We are looking among 11 crystals that contain tin for one with a band gap of 0.94 eV, give or take 0.10 eV. Candidates are calculated one by one with SCAN in VASP. Structural relaxation was done separately and earlier, with PBEsol. For reference, the known values of mean atomic mass are:

| candidate | structure | mean atomic mass (u) |
|---|---|---|
| Si5SnC6 | P3m1 | 27.6 |
| Mg6SnTe3S4 | Immm | 55.4 |
| CoAg2SnS4 | I-42m | 65.2 |
| BaSn3Pb2O9 | P4/mmm | 70.1 |
| Si2SnO6 | C222 | 30.1 |
| Sc2ZnSnO6 | P-6m2 | 37.0 |
| Si6Ge7Sn | R3 | 56.8 |
| Os4GeSn3 | R3 | 148.7 |
| Sn4TeSeS6 | R3m | 72.8 |
| SnO2 | I4/m | 50.2 |
| HgSnTeSe | R3m | 131.5 |

Earlier work on crystals that contain tin gives a useful rule of thumb: higher mean atomic mass, mostly smaller band gap. That is what steers the next pick.

First up is Sn4TeSeS6, with a band gap of 0.39 eV.

The result is below target, so a lower mean atomic mass is called for. Mg6SnTe3S4 has 55.4 u and comes out at 0.00 eV.

Against the rule of thumb, Mg6SnTe3S4 ends up further from the target. Mean atomic mass is only part of the picture, so the search goes on. Since the value is too low, we try Si5SnC6, which has a lower mean atomic mass of 27.6 u. Result: 0.99 eV.

So this is the one, and the search ends here.